Dependence of the lattice parameter a of Mn2CoNi (Pmmm) on pressure

Calculations with PET-OMat-S in UPET are used to identify the pressure that brings the lattice parameter a of Mn2CoNi (Pmmm) to 2.4157 Å, within 0.0030 Å. Only the settings 0, 4, 8 and 12 GPa are accessible to calculation.

A first calculation is carried out at 0 GPa and returns 2.4545 Å. It is known that pressure usually shortens the lattice parameters. As the value at this stage is too high, the search proceeds to 8 GPa, which gives 2.4176 Å. The result is therefore close enough to the target of 2.4157 Å, and the search ends after two runs.